Screening crystals that contain niobium by maximum zone-centre phonon frequency without LO shift

For 9 crystals that contain niobium, a maximum zone-centre phonon frequency without LO shift of 571.2 cm⁻¹ is sought, within 10.0 cm⁻¹. One candidate at a time is calculated, using PET-OMat-S in UPET. For each candidate, bulk modulus has already been calculated. The results are given in the table.

```
candidate,structure,bulk modulus (GPa)
Ta2Nb3V2C7,R3m,289.3
HfNbSiC,P4/mmm,159.3
TiTa2Nb2N5,R3m,274.8
Nb3V2N5,C2/m,267.3
NbP,WC type,183.8
Sc2Nb2AgAu,Cm,102.6
NbCrAlC,P-6m2,155.4
Nb5C2N3,P-6m2,293.2
ScNbFe4,P-6m2,117.4
```

Earlier results for crystals that contain niobium show that those with a higher bulk modulus mostly have a higher maximum zone-centre phonon frequency without LO shift. This is used to guide the choice.

For HfNbSiC, taken first, a maximum zone-centre phonon frequency without LO shift of 460.0 cm⁻¹ is found. Too low a value is found. Next comes NbP, whose bulk modulus is higher, at 183.8 GPa. The result is 364.3 cm⁻¹. The result for NbP does not follow the rule of thumb. It is further from the target. More than the bulk modulus must matter. The search continues. To bring the value up, the search moved to a higher bulk modulus: Nb5C2N3, with 293.2 GPa, gave 656.5 cm⁻¹. From a straight line through the last two results, about 261.3 GPa is expected for the bulk modulus. Nb3V2N5 is nearest among those left, with 267.3 GPa. It gives 576.9 cm⁻¹. This crystal is accordingly the one looked for, and no further crystals are examined.